### Finding the biaxial strain in the (0001) plane that gives Pd2TeSe (P-6m2) the wanted strain normal to the plane

Here's the question: at which biaxial strain in the (0001) plane does the strain normal to the plane of Pd2TeSe (P-6m2) reach 2.5 %, to within 0.2 %? We answer it with PBE calculations in CP2K. Before guessing, remember that the setting can only be -2, -1, +1 and +2 %, because those are the runs we are able to do.

First we try +1 %, which gives -1.1 %. With the value too low, and given that a crystal that is stretched in a plane usually gets thinner across it, the next setting to try is -1 %. It gives 1.2 %.

A linear estimate from the last two runs points to about -2.1 %. Taking the nearest available setting, -2 %, we get 2.5 %. Here the result is inside the tolerance, and the search is done after three runs.

All the runs just described are collected below, in the order they were carried out.

| strain (%) | normal strain (%) |
|---|---|
| 1 | -1.1 |
| -1 | 1.2 |
| -2 | 2.5 |